The question was at which biaxial strain in the (0001) plane the volume per atom of Co3RuSi4 (R3) reached 11.56 Å³, within 0.03 Å³. We answered it with PBE calculations in VASP. Runs were possible only at -2, -1, 0, +1 and +2 %.

At -1 %, the first run gave 11.43 Å³. The current value was too low. The next step followed from the fact that stretching a crystal usually gives it more volume. We chose +1 %. It gave 11.71 Å³.

The linear estimate from the last two runs was about -0.1 %. The nearest setting we could use was 0 %. There the value was 11.57 Å³. That fell within the tolerance. No further run was needed.